Finding the pressure at which O (C2/m) reaches a target density

The aim was to find the pressure that brings the density of O (C2/m) to 2.78 g/cm³, within a tolerance of 0.02 g/cm³, on the basis of PBEsol+D3(BJ) calculations carried out in SIESTA. Runs can be carried out only at 0, 1.5, 3, 4.5 and 6 GPa, with no intermediate settings.

At 1.5 GPa, the initial run returns 2.55 g/cm³. It is known that pressure raises the density. As the value reached so far is too low, the search moves to the side this points to, where 3 GPa gives 2.67 g/cm³. The linear estimate based on the last two runs is about 4.4 GPa, and the closest setting that can be used, 4.5 GPa, gives 2.77 g/cm³. This agrees with the target of 2.78 g/cm³ within the tolerance, and the search therefore ends here.